### Finding the right share of Sr replaced by La for a chosen lattice parameter a in Sr (fcc)

The task is to find the share of Sr replaced by La at which Sr (fcc) has a lattice parameter a of 5.8926 Å, within 0.0400 Å, using PBEsol calculations in Quantum ESPRESSO. Here the choice is restricted: a run can be set up at 0, 25, 75 and 100 %, but nowhere else.

A first calculation is made at 100 %. It returns 5.1511 Å.

With the first run at a limit of the range and its value too low, the remaining candidates all lie on one side. Trying 25 % next gives 5.7071 Å.

That was a move in the right direction, only too short. A run further on, at 0 %, yields 5.9183 Å.

That meets the target: at 0 %, the value is 5.9183 Å, after three runs in all.

Strictly, interpolation between the runs suggests 5.8926 Å is hit at about 3.0 %.